Using PBEsol in ABINIT 10.8.3, I searched for the pressure at which the lattice parameter c of YTaO4 (P-4m2) equals 5.2594 Å, within a tolerance of 0.0040 Å. Runs are possible only at the following settings: 0, 2, 4 and 6 GPa.

The calculation at 0 GPa, the first of the series, gave 5.3387 Å. It is known that pressure usually shortens the lattice parameters. As the value was too high, the next run used 2 GPa, and the result was 5.3109 Å. A linear estimate from the last two runs places the target at about 5.7 GPa. I ran the nearest available setting, 6 GPa, and obtained 5.2597 Å. As this is within the tolerance, no further runs were needed. The search took three runs in total.